We search 9 crystals of space group Pm that contain nitrogen for one with a band gap of 1.939 eV, within 0.080 eV, and calculate each candidate in turn with AM05 in Quantum ESPRESSO. We relax the crystal structures with PBE before these calculations. For each candidate we already know the mean atomic mass, as listed below.

```
candidate     mean atomic mass (u)
Zr3Si2GeN8                    36.8
Al2GaBN4                      23.8
Pb3P2N2                      101.7
Si2GeSn3N8                    42.6
Zr2Si2GeSnN8                  38.7
ZrSi2GeSn2N8                  40.7
Ge3P2N2                       44.0
Si2Ge3SnN8                    36.1
Al2InBN4                      29.5
```

Among crystals of space group Pm that contain nitrogen, a higher mean atomic mass mostly goes with a smaller band gap, according to earlier results. This guides which candidate we try. The first candidate is Zr3Si2GeN8, and its band gap comes out as 1.773 eV. We need a higher result, so we take Si2Ge3SnN8, with a lower mean atomic mass of 36.1 u. The calculation gives 1.938 eV. That makes this crystal the one we want, and we stop here.